Target: a mean nearest-neighbour distance of 2.089 Å ± 0.040 Å. Candidates: 10 crystals that contain lead. Method: PBEsol, VASP, one candidate per run. Already available for all candidates is the mean atomic mass, tabulated below.

| candidate | structure | mean atomic mass (u) |
|---|---|---|
| CaSn2PbO6 | R3m | 58.07 |
| IrRuGePb | P4mm | 143.28 |
| MgSn2PbTe4 | P2/m | 122.42 |
| HgPb2S3 | Immm | 118.53 |
| Cs2Pb2Br3Cl3 | Pmmm | 102.63 |
| Mn3GaCo3Pb | P4mm | 77.32 |
| Sn2Pb2Te3Se | I4/mmm | 139.20 |
| Pb5As3H | P6_3/mcm | 140.20 |
| SnPbTeSe | P2_1/m | 133.12 |
| Sn3PbO8 | Immm | 57.61 |

Within crystals that contain lead, the mean atomic mass and the mean nearest-neighbour distance have so far tended to rise together, those with a higher mean atomic mass mostly having a larger mean nearest-neighbour distance. This informs the selection. Pb5As3H is calculated first, giving a mean nearest-neighbour distance of 2.912 Å. Above target. Next: Mn3GaCo3Pb, lower mean atomic mass (77.32 u). Result: 2.497 Å. Too high. Moving to a lower mean atomic mass, the search takes Sn3PbO8, whose mean atomic mass is 57.61 u, and obtains 2.078 Å. This crystal is therefore the one sought, and no further candidates are examined.